# Search over biaxial strain in the (0001) plane for a target mean nearest-neighbour distance in SiO2 (P6_3/mmc)

The task is to find the biaxial strain in the (0001) plane at which the mean nearest-neighbour distance of SiO2 (P6_3/mmc) reaches 1.586 Å, within 0.001 Å, using non-SCC DFTB calculations in DFTB+. Only the settings -1, 0, +1 and +2 % were available for the runs.

With the setting at 0 %, the first result is 1.581 Å.

So far the result is too low, and because stretching a crystal usually moves its atoms apart, the search moves to +2 %. There the calculation gives 1.591 Å.

From a linear estimate through the last two runs, the target lies near +1.0 %, so the next run is at +1 %, the closest setting available. It gives 1.586 Å.

Here the target of 1.586 Å is met within the tolerance, after three runs in total.